At which pressure does the transverse speed of sound of ZnO (wurtzite) come to 2.107 km/s, to within 0.030 km/s? This question is addressed through PET-OMAD-S calculations carried out in UPET. Only the settings 0, 4, 8 and 12 GPa are open to calculation in the present work.

The initial run was made at 0 GPa and produced 2.591 km/s. The first run used the setting at one end of the range, and its value came out too high. That leaves only the settings on one side, so 8 GPa is tried next. It gives 2.304 km/s. A linear estimate from the last two results places the target at about 13.5 GPa. The run was made at 12 GPa, the closest setting available, and yielded 2.091 km/s. The result is within the tolerance, so no further runs are required.